### The share of Sb replaced by As that gives GaSb (zinc blende) a chosen density

The task is to find a share of Sb replaced by As for GaSb (zinc blende). At that share of Sb replaced by As, the density should be 5.14 g/cm³, within 0.01 g/cm³. Calculations with PBE in VASP 6.6.1 answer this. The settings at which a calculation may be performed are restricted to 0, 25, 50, 75 and 100 %.

Start at 50 %. The result is 5.20 g/cm³. Too high so far. One point cannot show the trend. The next run is at 75 %, and it gives 5.14 g/cm³. The value is close enough to the target. No further runs are needed.